### Selecting from crystals of space group Pm that contain sulfur by maximum zone-centre phonon frequency without LO shift

Which of 9 crystals of space group Pm that contain sulfur has a maximum zone-centre phonon frequency without LO shift of 256.7 cm⁻¹, within 6.0 cm⁻¹? The maximum zone-centre phonon frequency without LO shift is calculated for one candidate at a time with PET-OMAD-S in UPET 0.3.1. The table below lists the volume per atom of the candidates, as obtained in earlier calculations.

```
candidate    volume per atom (Å³)
Cd4TeSeS2                   27.78
Zn3HgS4                     20.60
Zn2Pb2Te3S                  29.07
TaNbW2S8                    17.78
Zn2Hg2Te3S                  28.81
Zn2Pb6Se5S3                 26.44
Co2Sb2SO                    15.15
TaNbS5                      23.86
Zn5Hg3S8                    21.32
```

Among crystals of space group Pm that contain sulfur, a larger volume per atom has mostly gone together with a lower maximum zone-centre phonon frequency without LO shift in earlier results, and the choice of candidates is guided by this.

A first calculation for Zn2Pb6Se5S3 yields 316.9 cm⁻¹.

This is too high, so a crystal with a larger volume per atom comes next: Zn2Pb2Te3S, whose volume per atom is 29.07 Å³. It gives 258.6 cm⁻¹.

This value agrees with the target of 256.7 cm⁻¹ within the tolerance, so this crystal is the one looked for.